Searching crystals of space group I4_1/amd for a wanted minimum direct gap

We looked for a crystal among 13 crystals of space group I4_1/amd whose minimum direct gap is 1.30 eV, with a tolerance of 0.10 eV. Each candidate was calculated in turn with PBEsol in Quantum ESPRESSO. The table below lists the formation energy of each candidate, taken from earlier calculations.

| candidate | formation energy (eV/atom) |
|---|---|
| ScGaN2 | -1.11 |
| ZnAu2O4 | -0.44 |
| Li3GaN2 | -0.40 |
| TiO2 | -3.16 |
| Li3BN2 | -0.89 |
| ZnAg2O4 | -0.38 |
| TaBO4 | -2.81 |
| TaBiO4 | -2.13 |
| Li3AlN2 | -0.51 |
| BaLi4P2 | -0.68 |
| NaLaS2 | -1.87 |
| ZrO2 | -3.50 |
| ZrSiO4 | -3.25 |

To pick candidates, we used a trend from earlier results for crystals of space group I4_1/amd. There, a higher formation energy mostly comes with a smaller minimum direct gap.

1. First we calculated ScGaN2: 1.49 eV.
2. Since this is too high, the next candidate should have a higher formation energy. We chose Li3BN2 (-0.89 eV/atom) and got 3.24 eV.
3. With Li3BN2 the value moved the wrong way, even though the rule of thumb said otherwise. The formation energy alone does not settle it, so we went on. As the value exceeds the target, the next candidate should have a higher formation energy. This is ZnAg2O4, at -0.38 eV/atom, which gives 0.68 eV.
4. Drawing a straight line through the two latest results, we expect the target near a formation energy of -0.50 eV/atom. The closest remaining candidate is Li3AlN2 at -0.51 eV/atom, which gives 0.50 eV.
5. The result for Li3AlN2 is further from the target than before, which the rule of thumb did not predict. The formation energy is only part of the story, and the search goes on. To bring the value up, we pick BaLi4P2, whose formation energy of -0.68 eV/atom is lower. This yields 1.30 eV.

So this is the crystal we were looking for.